The aim was to find which of 15 crystals of space group P3m1 had a volume per atom of 28.605 Å³, within 0.600 Å³. The volume per atom was calculated for one candidate at a time with PET-OMAD-S in UPET.

Each candidate's mean atomic mass was available in advance and is tabulated here.

| candidate | mean atomic mass (u) |
|---|---|
| Si2Ge3Sn | 65 |
| In3NiPd | 102 |
| Ga2InP3 | 58 |
| InB2N3 | 30 |
| B4PN3 | 15 |
| ZrNbCN | 53 |
| Si2GeSn | 62 |
| ScGa2B3P6 | 34 |
| HfAlCN | 58 |
| GaB3Sb2N2 | 47 |
| GePb5C4 | 116 |
| ZrSi3Ge4 | 58 |
| SiGePbC | 80 |
| BePbSeS | 82 |
| Cu2AuI3 | 117 |

The search drew on earlier results for crystals of space group P3m1, in which a higher mean atomic mass mostly coincided with a larger volume per atom.

The first calculation, for Si2GeSn, returned 23.895 Å³.

The result lay below the target. The next candidate, BePbSeS, had a higher mean atomic mass (82 u) and gave 23.856 Å³.

The rule of thumb failed for BePbSeS, whose result lay further from the target. The mean atomic mass was therefore not the whole story, and the search proceeded. Since the value fell short of the target, In3NiPd was chosen for its higher mean atomic mass of 102 u. Its result was 18.535 Å³.

The result for In3NiPd moved away from the target, against the rule of thumb, so the mean atomic mass was not all that counted. The search continued. Since the value fell short of the target, Cu2AuI3 was chosen for its higher mean atomic mass of 117 u. Its result was 28.282 Å³.

Target met by Cu2AuI3: 28.282 Å³, after four runs.